Using PBEsol in Quantum ESPRESSO, candidates from 15 crystals that contain tungsten are calculated one after another to find a formation energy of −1.54 eV/atom, within 0.10 eV/atom. For each candidate, the mean nearest-neighbour distance is already known from earlier calculations:

| candidate | mean nearest-neighbour distance (Å) |
|---|---|
| RuWO4 (Cmmm) | 1.959 |
| Ti3TaW4 (Cmmm) | 2.710 |
| Ba2MnWO6 (Fm-3m) | 2.146 |
| AgW2 (Fmmm) | 2.697 |
| WSi3O8 (Cmmm) | 1.811 |
| TaWMoN3 (P3m1) | 2.175 |
| Ta2W2CN3 (Imm2) | 2.185 |
| HfV2WO8 (Pmmm) | 1.956 |
| Hf2VMn4W (R-3m) | 2.584 |
| RuWN2 (R-3m) | 2.140 |
| Hf3Al2WC2 (P3m1) | 2.370 |
| Ba2MgWO6 (Fm-3m) | 2.131 |
| HfVWC2 (R3m) | 2.119 |
| TiIrW2O8 (Cmm2) | 1.944 |
| IrRuW2O8 (Cmm2) | 1.948 |

For crystals that contain tungsten, earlier results point to a link: a larger mean nearest-neighbour distance usually comes with a higher formation energy. The search uses this as a guide. Starting with HfVWC2, the calculation gives −0.47 eV/atom. The value lies above the target, so the search turns to a smaller mean nearest-neighbour distance and takes WSi3O8, at 1.811 Å. This gives −2.39 eV/atom. The last two results, joined by a straight line, point to a mean nearest-neighbour distance near 1.947 Å. Next is IrRuW2O8, whose mean nearest-neighbour distance of 1.948 Å is closest, and it gives −1.53 eV/atom. Its value matches the target of −1.54 eV/atom within the tolerance, so the search ends here.